Our aim is a transverse strain of 0.130 % for Ge2Se3S (C2), within 0.020 %. The setting to vary is the strain along [001] under uniaxial stress, and each run is a PBE calculation in the unnamed plane-wave code. Runs can be done at -1.6, -0.8, +0.8 and +1.6 %, but not at any setting in between or beyond.

A first calculation at -1.6 % yields 0.263 %. So far the value is too high. Since a crystal that is stretched in one direction usually shrinks across it, the next setting to try is +0.8 %, which gives -0.120 %. A linear estimate from the last two runs points to about -0.77 %. We use -0.8 %, the nearest setting we can run, and obtain 0.126 %. That is close enough to the target of 0.130 %, so the search ends after three runs.